### Finding the biaxial strain in the (0001) plane that gives ScGaO3 (R3c) the wanted minimum direct gap

I want to know at which biaxial strain in the (0001) plane the minimum direct gap of ScGaO3 (R3c) comes to 3.85 eV, within 0.02 eV. To find out, I run r2SCAN calculations in VASP. The geometries were fixed in advance by a relaxation with PBE, and these calculations used them as they were. The settings at which I am able to carry out runs are -2, -1, 0, +1 and +2 %.

At 0 % the calculation gives 4.24 eV. Since the result lies above the target and one run says nothing about the direction, I add a run at +1 %, which gives 4.04 eV.

From the last two runs, a straight line suggests about +1.9 %. I take +2 %, the nearest available setting, which gives 3.85 eV. This is within the tolerance, so the search ends here.